Tuning the lattice parameter b of TiSiC2 (Cm) by pressure

I sought the pressure at which the lattice parameter b of TiSiC2 (Cm) comes to 3.1760 Å with a tolerance of 0.0020 Å, running PBE calculations in the unnamed plane-wave code at several settings. Calculations are available only at the following settings: 0, 1.5, 3 and 6 GPa.

A first calculation at 0 GPa yields 3.2091 Å.
The search has so far produced a value that is too high. As pressure usually shortens the lattice parameters, the setting to try next is 1.5 GPa. Its result is 3.2005 Å.
From the last two runs, a linear estimate puts the target at roughly 5.8 GPa. At 6 GPa, the nearest available setting, the result is 3.1763 Å.
The result falls within the tolerance, and three runs were enough to reach it.